The question was which of 12 crystals of space group P-43m had a density of 4.621 g/cm³, within 0.090 g/cm³. The density was calculated for one candidate at a time with r2SCAN in VASP 6.6.1.

The following table lists the known mean atomic mass of each candidate.

```
candidate	mean atomic mass (u)
Si7Ge	33.65
In4Sb3N	104.82
LiAg3Cl4	59.04
Zn3BeSe4	65.13
In4Sb3P	106.94
Ge3Sn4C	88.09
Mn3BeSe4	61.21
In4Sb3As	112.44
Y2Mg3As4	61.16
Cu3AsSe4	72.68
Zn4Te3Se	90.41
Sr4H3F5	37.37
```

For crystals of space group P-43m, a higher mean atomic mass had mostly coincided with a higher density in earlier results, so candidates were selected with this in mind.

First, Zn4Te3Se was calculated, with a result of 5.549 g/cm³.

Since the result was too high, the next candidate was chosen with a lower mean atomic mass. This was Zn3BeSe4 (65.13 u), which gave 5.083 g/cm³.

From the last two results, a straight line suggested a mean atomic mass of about 40.07 u. Among those left, Sr4H3F5 was nearest at 37.37 u, and its result was 3.796 g/cm³.

Based on a linear estimate from the last two results, the target corresponded to a mean atomic mass of about 55.16 u. Next came LiAg3Cl4, the nearest remaining candidate (59.04 u), which gave 3.927 g/cm³.

The result was too low. A candidate with a higher mean atomic mass was therefore chosen, Mn3BeSe4 at 61.21 u, and it gave 4.333 g/cm³.

The search ended without a match. Based on the results and the rule that guided the search, the wanted crystal should have had a mean atomic mass between 61.21 u and 65.13 u, but none of the untried candidates fell in that range. The closest result was that of Mn3BeSe4, at 4.333 g/cm³.